We want the biaxial strain in the (0001) plane at which BN (wurtzite) has a volume per atom of 6.125 Å³, within 0.020 Å³. To find it, runs are made with PBE+D3(BJ) in CP2K. The choice of settings is limited to 0, +1, +2 and +3 %, and no further values can be calculated.

A first calculation at 0 % yields 5.894 Å³. As things stand the result is too low. We know that stretching a crystal usually gives it more volume, and this points towards +1 %. That setting gives 6.007 Å³. Drawing a straight line through the last two results, we expect the target at about +2.0 %. The nearest setting we can use is +2 %. It gives 6.120 Å³. Since this is close enough to 6.125 Å³, the search ends at this point.